Question: at which pressure does the volume per atom of Sr2H2BrCl (P4mm) reach 15.673 Å³, within 0.200 Å³? Calculations with PBEsol in Quantum ESPRESSO 7.5 answer it. Runs are available only at 0, 4, 8, 12 and 16 GPa.

At 8 GPa, the first run gives 17.167 Å³. The value is too high, and pressure lowers the volume per atom. So 12 GPa comes next. It gives 16.325 Å³. By a straight line through the last two results, the target lies near 15.1 GPa. So the next run is at 16 GPa. It gives 15.645 Å³. This is within the tolerance. The search ends.